## Selection by ionisation energy among films that contain hydrogen

This section searches 12 films that contain hydrogen for one whose ionisation energy is 5.42 eV, within 0.06 eV. Each candidate is calculated separately with PBE in CP2K. The crystal structures were relaxed beforehand with PBEsol, a different method from the one used for these values. The table below lists the band gap of each candidate as obtained in earlier calculations.

```
candidate       crystal structure                              film  band gap (eV)
K4NiPtH4(110)              P4/mmm                             5.7 Å          0.333
Si4H(111)                       –  13 Å, H-capped, H at the surface          1.079
Rb4HCl3(110)               P4/mmm                             6.5 Å          3.132
Na4H3F(110)                P4/mmm                             4.7 Å          3.515
NaLiH4N2(010)                Fdd2                             8.4 Å          2.356
BaAlSiH(11-20)               P3m1                             8.6 Å          0.483
KHS(010)                   P2_1/m                             7.3 Å          3.021
Li2HCl(11-20)                R-3m                             8.3 Å          3.640
Mg2OsH6(111)                Fm-3m                            15.3 Å          3.314
PbHCl(11-20)             P6_3/mmc                             7.8 Å          0.956
Si3GeH(010)                     –  13 Å, H-capped, H at the surface          0.766
CaH2(010)                    Pnma                             7.1 Å          3.118
```

Among films that contain hydrogen, earlier calculations indicate that those with a larger band gap generally also have a higher ionisation energy, and the selection was made on this basis.

Rb4HCl3(110) is calculated first and gives 3.97 eV.

Since the result is too low, Li2HCl(11-20) is chosen next for its larger band gap of 3.640 eV. Its calculated value is 5.45 eV.

The target is met by Li2HCl(11-20), at 5.45 eV, after two runs.